Finding the pressure that gives SiGe (P3m1) the maximum zone-centre phonon frequency without LO shift I want

The question is at which pressure the maximum zone-centre phonon frequency without LO shift of SiGe (P3m1) reaches 416.75 cm⁻¹, within 1.00 cm⁻¹, and PET-OMAD-S calculations in UPET are used to find it. We can run the calculation at 0, 1.5, 3, 4.5 and 6 GPa and at no other setting.

A first calculation at 0 GPa comes out at 401.75 cm⁻¹.

The first run used the setting at the very end of the range, and its result was too low, so the search continued with the settings on the only side left, beginning with 3 GPa. It gave 417.13 cm⁻¹.

That is within the tolerance of the target, so the search stops here.